## Finding a target electron affinity in films with (110) faces

The task is to find, among 14 films with (110) faces, a crystal with an electron affinity of 4.6 eV, give or take 0.1 eV. We compute the candidates one by one with LAK in VASP 6.6.1. Before the calculations, the structures were relaxed with PBEsol.

For each candidate, the band gap is known from earlier calculations:

```
candidate     crystal structure                     film  band gap (eV)
MgO(110)              rock salt                    4.5 Å           1.76
AlSb(110)           zinc blende                   10.9 Å           0.88
HgSe(110)                     –   9 Å, Se at the surface           0.87
InP(110)                      –    8 Å, P at the surface           1.84
NaCl(110)             rock salt                   15.8 Å           5.18
SiC(110)            zinc blende         20.0 Å, H-capped           2.36
BAs(110)            zinc blende                   10.1 Å           0.82
InN(110)                      –  11 Å, In at the surface           0.68
Hg2SeS(110)                   –    9 Å, S at the surface           0.89
In2O3(110)                 C2/m                    9.5 Å           1.50
LiI(110)              rock salt                   10.5 Å           4.09
SnS(110)              rock salt                    8.1 Å           1.24
CdS(110)                      –   10 Å, S at the surface           2.25
Li3ICl2(110)             I4/mmm                   13.7 Å           5.41
```

For films with (110) faces, those with a larger band gap mostly have a smaller electron affinity. We use this to choose the next candidate. First candidate: AlSb(110), with 4.1 eV. Below target. InN(110) has a smaller band gap, 0.68 eV, and gives 4.8 eV. Since the result is too high, the next candidate has a larger band gap: HgSe(110), at 0.87 eV, giving 4.6 eV. This is the crystal we wanted. We stop here.